# Target minimum direct gap of NaF (rock salt): scan over thickness of a film with (001) faces

Calculations with r2SCAN+D3(BJ) in VASP were run for NaF (rock salt) to find the thickness of a film with (001) faces giving a minimum direct gap of 6.707 eV, within 0.008 eV. The crystal structures had been relaxed beforehand with LDA. Only the settings 4.5, 6.8, 9 and 11.3 Å were accessible to the calculations.

At 11.3 Å, the first calculation gave 6.726 eV. The first result, obtained at the end of the available range, was too high. Only one direction was left to search, and 9 Å was tried next. It gave 6.707 eV. This met the requirement, and no further runs were made.